The question is which shear strain between [1-100] and [11-20] brings the band gap of Ba3SrNb2O9 (P-3m1) to 4.713 eV, within 0.007 eV. Calculations with HSE06@PBE in GPAW answer it. Geometry relaxation was done separately, with PBE. The available settings are limited to 0, +2.25, +4.5 and +6.75 %.

At 0 % the result is 4.862 eV. Run one sat at the edge of the available settings and came out too high. With one side left to search, +4.5 % is next. Result: 4.790 eV. The step was in the right direction but too small. At +6.75 %, further along, the result is 4.715 eV. The result lies within tolerance. Total: three runs.

All runs described above are listed below in the order performed.

| strain (%) | band gap (eV) |
|---|---|
| 0 | 4.862 |
| 4.5 | 4.790 |
| 6.75 | 4.715 |